# Search over strain along [001] under uniaxial stress for a target volume per atom in Pb11Bi (Pmm2)

Goal: find the strain along [001] under uniaxial stress at which Pb11Bi (Pmm2) has a volume per atom of 29.686 Å³ within 0.020 Å³, using PBEsol calculations in VASP. Runs are possible only at -1.6, -0.8, 0, +0.8 and +1.6 %.

First run: -1.6 %, giving 29.581 Å³.
So far the result is too low. Because stretching a crystal usually gives it more volume, the search turns to -0.8 %. The run there gives 29.676 Å³.
This falls within the tolerance, so the search for 29.686 Å³ ends with two runs.